Crystals that contain boron: picking a crystal by its formation energy

Among 11 crystals that contain boron, you look for a formation energy of 0.47 eV/atom, with a tolerance of 0.04 eV/atom. The calculations run one by one in VASP with LDA. Earlier calculations give the mean nearest-neighbour distance for every candidate. We collect these values in the following table.

```
candidate     structure  mean nearest-neighbour distance (Å)
InBSb2              R3m                                2.409
FePdB2             Amm2                                1.970
MgTiB4           P6/mmm                                1.963
CuBS2             I-42d                                2.001
Lu2FeNi3B4C2       C222                                1.822
In2BAsP2           Imm2                                2.174
GaBSb2             P3m1                                2.364
FeCoNi2B4          Pmm2                                1.929
B3SbAsP            P3m1                                2.024
In2B2As3P           R3m                                2.196
B3PN2              Imm2                                1.631
```

Among crystals that contain boron, those with a larger mean nearest-neighbour distance mostly have a higher formation energy in earlier results, and this guides our choice. For FePdB2, the first candidate, you obtain -0.19 eV/atom. Since the value falls short of the target, GaBSb2 comes next, with a larger mean nearest-neighbour distance of 2.364 Å. It gives 0.31 eV/atom. That is too low, so the next candidate has a larger mean nearest-neighbour distance: InBSb2, with 2.409 Å. It gives 0.45 eV/atom. The value is close enough to 0.47 eV/atom, so this crystal is the answer.